At which pressure does the lattice parameter a of CO2 (P6_222) come to 4.193 Å, to within 0.004 Å? We answer this question with PBEsol calculations in the unnamed code. Calculations are available only at the following settings: 0, 3, 6, 9 and 12 GPa.

The first run, at 3 GPa, gives 4.232 Å. As the value found so far is too high and pressure usually shortens the lattice parameters, the search continues with 6 GPa. The result at this setting is 4.212 Å.

From a linear estimate based on the last two runs, the target should be reached at about 8.8 GPa. The run at 9 GPa, the nearest possible setting, gives 4.193 Å. This agrees with the target within the tolerance, and the search concludes.